The goal is to find the biaxial strain in the (0001) plane at which the volume per atom for Zn2SeS (P3m1) comes to 21.43 Å³, within 0.05 Å³. I ran PET-OMat-S calculations in UPET at several settings. Only -1.6, -0.8, 0, +0.8 and +1.6 % are available as settings for the runs, so intermediate values can't be checked directly.

I started at −0.8 % and got 21.65 Å³. The value so far is too high. Since stretching a crystal usually gives it more volume, the next setting to try is −1.6 %, which gave 21.40 Å³. That's within the tolerance, so the search is done. Interpolated between the runs, the setting for exactly 21.43 Å³ is about −1.504 %.